## Band gap of AlGaIn2AsP3 (Pmm2) as a function of pressure

The aim is the pressure at which AlGaIn2AsP3 (Pmm2) has a band gap of 1.64 eV, within 0.01 eV. Runs with HSE06@PBE in GPAW are used to find it. Geometries were taken from a prior relaxation with PBE. Runs are available only at 0, 1, 2 and 3 GPa.

At 0 GPa, the first result is 1.54 eV.

The starting setting lay at the limit of the range, and its value was below the target. All remaining candidates lay on one side of it. 1 GPa was tried next and gave 1.64 eV.

This meets the target of 1.64 eV within the tolerance, and the search stops after two runs.